The aim was to find which of 10 crystals of three elements had an effective electron mass of 0.245 mₑ, within 0.030 mₑ. The effective electron mass was calculated with PBE in GPAW for one candidate at a time. The following table records the minimum direct gap of the candidates, taken from calculations made earlier.

| candidate | structure | minimum direct gap (eV) |
|---|---|---|
| KH3F4 | R-3c | 7.299 |
| ZnSiO3 | C2/m | 2.673 |
| CaClF | P4/nmm | 5.678 |
| ZnHgS2 | P6_3mc | 0.425 |
| Si3SnC4 | P-43m | 1.798 |
| Tl3PBr6 | Fm-3m | 0.620 |
| Si3SnO8 | Fmm2 | 3.375 |
| TiC2O6 | C222 | 2.770 |
| BiSbTe3 | C2 | 0.489 |
| Ca3ZnF8 | Cmmm | 5.152 |

In earlier results for crystals of three elements, crystals whose minimum direct gap was larger mostly also had a larger effective electron mass. Candidates were chosen with this in mind. TiC2O6 was calculated first, and its effective electron mass was found to be 1.968 mₑ. Being too high, the result led to the choice of ZnHgS2, a crystal with a smaller minimum direct gap of 0.425 eV, which yielded 0.067 mₑ. By a linear estimate from the two latest results, the target corresponds to a minimum direct gap of about 0.645 eV. The closest remaining candidate, Tl3PBr6 at 0.620 eV, yielded 0.137 mₑ. Being too low, the result led to the choice of Si3SnC4, a crystal with a larger minimum direct gap of 1.798 eV, which yielded 0.560 mₑ. The search ended without a match. The results so far, together with the rule that guided the search, placed the minimum direct gap of the wanted crystal between 0.620 eV and 1.798 eV, but none of the untried candidates had a minimum direct gap in that range. The closest result was that of Tl3PBr6, at 0.137 mₑ.